Selecting from crystals of two elements by density

Runs with PBE in the unnamed code are used to find a crystal with a density of 6.0 g/cm³, within 0.3 g/cm³. There are 11 crystals of two elements to choose from, and they are calculated one at a time. The candidates and their known mean atomic mass are listed below.

\begin{tabular}{lrr}
\hline
candidate & structure & mean atomic mass (u) \\
\hline
BaBe & Fmmm & 73.2 \\
TlGe & P4/nmm & 138.5 \\
SiB3 & P6/mmm & 15.1 \\
Hf2C & P6/mmm & 123.0 \\
W5C & I4/m & 155.2 \\
TaO & P6/mmm & 98.5 \\
AgB & P6/mmm & 59.3 \\
PtF2 & Cmmm & 77.7 \\
BeH & NiAs type & 5.0 \\
NaB4 & P-3m1 & 13.2 \\
NaY3 & I4/mmm & 72.4 \\
\hline
\end{tabular}

Among crystals of two elements, a higher mean atomic mass mostly goes with a higher density. The search uses this to pick candidates.

NaB4 is calculated first. It gives 2.1 g/cm³.

Too low a value calls for a higher mean atomic mass. The next candidate is AgB, at 59.3 u. The result is 6.7 g/cm³.

The value is above the target. The next candidate should have a lower mean atomic mass. SiB3 has 15.1 u, and it gives 2.9 g/cm³.

The search ends without a match. The results so far place the wanted mean atomic mass between 15.1 u and 59.3 u. None of the untried candidates has a mean atomic mass in that range. The closest result is that of AgB, at 6.7 g/cm³. The search used three runs in total.